## Finding the biaxial strain in the (001) plane that gives NiPt3Si3Ge (Pm) a chosen mean nearest-neighbour distance

For NiPt3Si3Ge (Pm), the mean nearest-neighbour distance depends on the biaxial strain in the (001) plane. The search seeks a mean nearest-neighbour distance of 2.3909 Å, within 0.0005 Å. The calculations use MACE with MACE-MPA-0. Runs can be made at -1.6, -0.8, 0, +0.8 and +1.6 % only.

The first run, at 0 %, gives 2.3939 Å.
The last result was too high. In general, stretching a crystal usually moves its atoms apart. This led to -0.8 % as the next setting, with a result of 2.3911 Å.
The value is within the tolerance of the target, so the search stopped.